### Among crystals that contain phosphorus, one with the right volume per atom

One by one, 10 crystals that contain phosphorus can be calculated with PBE in CP2K 2026.2. The question is which of them has a volume per atom of 24.0 Å³, within 0.6 Å³.

The following table lists the known mean atomic mass of each candidate.

| candidate | structure | mean atomic mass (u) |
|---|---|---|
| LaRu2P2 | I4/mmm | 80.6 |
| AlInP2 | P3m1 | 50.9 |
| In6Sb2As2PN | P1 | 93.9 |
| Sc2BiP | R-3m | 82.5 |
| Ga4In2As3P3 | P1 | 68.9 |
| HfTi3P3C | R3m | 53.4 |
| GaAlP2 | Pmn2_1 | 39.7 |
| B2PN | R3m | 16.7 |
| In4SbAsP2 | R3m | 89.7 |
| GaP | P4/mmm | 50.3 |

A pattern from earlier results for crystals that contain phosphorus helps here: those whose mean atomic mass is higher mostly have a volume per atom that is larger.

For In4SbAsP2, the first candidate, the result is 29.9 Å³. The value is above the target, so the next choice is Ga4In2As3P3, with a lower mean atomic mass of 68.9 u, and it gives 24.2 Å³. That is close enough to the target to end the search, after two runs, with this crystal.